To find which of 11 films that contain silicon reaches an ionisation energy of 4.55 eV, to within 0.09 eV, the candidates go through PBE calculations in VASP one at a time. The following table lists the band gap of the candidates, known from earlier calculations.

```
candidate       crystal structure             film  band gap (eV)
SiGe(110)             zinc blende  9.9 Å, H-capped          1.123
ZrSiO4(100)                 I-4m2            3.8 Å          3.692
Si2Sn(11-20)                 P3m1  4.1 Å, H-capped          2.011
SiGe5(11-20)                 P3m1  6.1 Å, H-capped          1.256
MgSiN2(11-20)                 R3m            9.3 Å          1.538
Si2N2O(110)                Cmc2_1            4.7 Å          3.297
Si4GeSn(11-20)               P3m1  4.0 Å, H-capped          2.005
SiPbC2(11-20)              P6_3mc            6.8 Å          0.479
SiC(110)              zinc blende  9.2 Å, H-capped          2.027
Si5Ge(100)                   Imm2  7.8 Å, H-capped          1.207
Si3Ge(11-20)                  R3m  7.8 Å, H-capped          1.217
```

The search is guided by earlier results for films that contain silicon, in which a larger band gap usually came with a higher ionisation energy.

The first candidate is MgSiN2(11-20), with an ionisation energy of 4.73 eV. The value is above the target, so the next choice is SiGe5(11-20), with a smaller band gap of 1.256 eV, and it gives 4.67 eV. A linear estimate from the last two results points to a band gap near 0.692 eV. The closest remaining candidate is SiPbC2(11-20), with 0.479 eV, and its result is 3.69 eV. If the last two results are joined by a straight line, the target falls at a band gap of roughly 1.161 eV. Of the remaining crystals, SiGe(110) (1.123 eV) is nearest, and it yields 4.55 eV. The value lies within the tolerance, which makes this crystal the answer to the search.